The question here is which biaxial strain in the (0001) plane gives Ge3Sn (P-3m1) a strain normal to the plane of 0.3 %, within 0.1 %. I calculated it with PBEsol in VASP. The only settings available for runs are -1.6, -0.8, +0.8 and +1.6 %.

I began with -1.6 % and got 0.6 %.

The result so far is too high. Since a crystal that is stretched in a plane usually gets thinner across it, I moved to +0.8 %, which gives -0.3 %.

By a straight line through the two latest results the target lies at about -0.80 %. At -0.8 %, the closest available, I get 0.3 %.

This meets the target of 0.3 % within the tolerance, and I stopped after three runs.